### Finding the biaxial strain in the (0001) plane that gives Cd2TeS (P3m1) its desired volume per atom

The aim here is to find the biaxial strain in the (0001) plane at which Cd2TeS (P3m1) attains a volume per atom of 29.463 Å³, to within 0.050 Å³. The answer comes from calculations with LDA, run in CP2K 2026.2. Calculations are available only at the following settings: 0, +1, +2 and +3 %.

At 0 %, the starting point, the calculation returns 28.785 Å³. It is well established that stretching a crystal usually gives it more volume. As the current result was too low, the setting +1 % was the sensible next choice, and it returned 29.117 Å³. On a linear estimate from the last two runs, the target lies near +2.0 %. The nearest setting on offer is +2 %, with a result of 29.443 Å³. This meets the target within the tolerance, and three runs were needed in all.